Calculations at the SevenNet-l3i5 level in SevenNet are used here to find at which strain along [100] under uniaxial stress the uniaxial stress of MnFe2Ni5Pt4 (Pmmm) equals -2.8 GPa, within 0.3 GPa. Runs are possible only at the following settings: -2, -1, +1 and +2 %.

The first run, at -1 %, gives -1.3 GPa. Our value at this stage is too high, and more stretching needs more tensile stress. The next setting is therefore -2 %, with a result of -2.6 GPa. Here the result falls within the tolerance around the target -2.8 GPa, and the search ends.